At which share of O replaced by S does the formation energy of Li4GeO4 (Cmcm) come to -1.838 eV/atom, within 0.050 eV/atom? We answer this with PBE calculations in VASP. Runs are available at 0, 12.5, 50, 75 and 100 % and at no other setting.

We start at 75 % and obtain -1.235 eV/atom. Too high so far. Lacking a direction from a single run, we calculate at 100 % and obtain -1.048 eV/atom. This step goes in the wrong direction. We switch to 12.5 %, on the opposite side, and obtain -1.847 eV/atom. This meets the target: at 12.5 %, the value is -1.847 eV/atom, after three runs in total.